## Adjustment of biaxial strain in the (001) plane to obtain a given strain normal to the plane in MgO (rock salt)

Calculations with PET-OMAD-S in UPET 0.3.1 are used to identify the biaxial strain in the (001) plane that brings the strain normal to the plane of MgO (rock salt) to 0.683 %, within 0.200 %. Only the settings -2.4, -1.2, +1.2 and +2.4 % are accessible to calculation.

The starting point is +1.2 %, which gives −0.757 %. It is known that a crystal that is stretched in a plane usually gets thinner across it. As the value at this stage is too low, the search proceeds to −2.4 %, which gives 1.608 %. Drawing a straight line through the two most recent runs gives an estimate of about −1.0 %. Of the available settings, −1.2 % lies nearest, and the run there gives 0.806 %. The value falls within the accepted tolerance, which brings the search to an end after three runs.

For reference, the runs are tabulated below in the order of their execution.

```
strain (%)  normal strain (%)
1.2                    −0.757
−2.4                    1.608
−1.2                    0.806
```